The maximum zone-centre phonon frequency without LO shift of crystals of space group I-4 and the selection of a candidate

Among 14 crystals of space group I-4, one was sought whose maximum zone-centre phonon frequency without LO shift came to 468.3 cm⁻¹, to within 20.0 cm⁻¹. The candidates were calculated one by one with SevenNet-0, using SevenNet.

Previous calculations supplied the bulk modulus of all candidates, which are set out in the following table.

| candidate | bulk modulus (GPa) |
|---|---|
| Hf2SiGeO8 | 226 |
| BeMoO4 | 73 |
| LiPbBO4 | 56 |
| WPb2TeO8 | 66 |
| Mg2SiSnN4 | 139 |
| Zn4SiGeO8 | 122 |
| Mg2SiSnSb4 | 40 |
| YV2InO8 | 137 |
| Cd4SiGeO8 | 75 |
| InCu2BTe4 | 52 |
| Mg2SiSnAs4 | 46 |
| Mg2SiSnP4 | 64 |
| Si9C | 92 |
| Sm2NbVO8 | 124 |

Among crystals of space group I-4, a higher bulk modulus had mostly gone with a higher maximum zone-centre phonon frequency without LO shift in earlier results. The choice of candidates followed this trend.

Starting with Zn4SiGeO8, the calculation gave 854.9 cm⁻¹. The value lay above the target. The next candidate therefore had a lower bulk modulus: Mg2SiSnSb4, with 40 GPa, which gave 280.3 cm⁻¹. A linear estimate from the last two results placed the target near a bulk modulus of 67 GPa. The closest remaining candidate was WPb2TeO8, with 66 GPa, which gave 848.5 cm⁻¹. As the value was above the target, Mg2SiSnAs4 was calculated next, having a lower bulk modulus, 46 GPa. It gave 329.6 cm⁻¹. A straight line through the two most recent results met the target at a bulk modulus of about 51 GPa. Since InCu2BTe4 came nearest with 52 GPa, it was taken next and gave 465.8 cm⁻¹. The crystal examined last was accordingly the one being looked for.